Matching a target shear modulus within crystals of space group P4/mmm that contain oxygen

Using MACE-MPA-0+D3(BJ) in MACE, we calculate the shear modulus of 9 crystals of space group P4/mmm that contain oxygen one by one until one comes within 3.0 GPa of 92.7 GPa.

We start from the mean nearest-neighbour distance of the candidates, which earlier calculations have already provided.

```
candidate,mean nearest-neighbour distance (Å)
TiPbSeO2,2.2669
BaSrSeO,2.9463
BaSrTeO,3.0834
BaTi2SnO6,2.1463
BaZrAl2O6,2.0067
BaSrZrSnO6,2.2407
Ba2InSbO6,2.2010
BaSrSO,2.8637
NaLaTi2O6,2.0871
```

In earlier results for crystals of space group P4/mmm that contain oxygen, the crystals with a lower shear modulus were mostly the ones with a larger mean nearest-neighbour distance, so we use the mean nearest-neighbour distance to guide the search.

The first candidate, BaSrSO, gives 32.1 GPa. That is too low. The next candidate, NaLaTi2O6, has a smaller mean nearest-neighbour distance (2.0871 Å) and gives 98.2 GPa. A straight line through the last two results puts the target at a mean nearest-neighbour distance of about 2.1517 Å. Of the candidates left, BaTi2SnO6 comes nearest (2.1463 Å), and it gives 85.5 GPa. After three runs, the search ends without a hit. The results and the search rule point to a mean nearest-neighbour distance between 2.0871 Å and 2.1463 Å for the crystal we are after, and no candidate left on the list sits there. Closest result: NaLaTi2O6, with 98.2 GPa.